The task is to find the shear strain between [110] and [001] at which the mean nearest-neighbour distance of ZnTe (zinc blende) reaches 2.610 Å, within 0.001 Å. We answer this with r2SCAN+D3(BJ) calculations in GPAW 26.7.0. Calculations are limited to this set: 0, +1.5, +3 and +4.5 %.

The first run, at 0 %, gives 2.621 Å. The first run used the setting at one end of the range, and its result was already too high. That leaves only the settings on one side, so the next run uses +3 %, which gives 2.610 Å. That is close enough to 2.610 Å, and the search ends after two runs.